Calculations with rSCAN in GPAW were used to determine the biaxial strain in the (0001) plane at which GaN (wurtzite) attains an in-plane stress of -4.560 GPa, within 0.500 GPa. Only the settings -1, -0.5, +0.5 and +1 % are accessible in the present set of runs.

Starting from -0.5 %, we obtain -2.338 GPa.

At this stage the result was too high. It is known that more stretching needs more tensile stress, so -1 % was chosen next, giving -4.786 GPa. This lies within the tolerance, and the search for -4.560 GPa ended after two runs.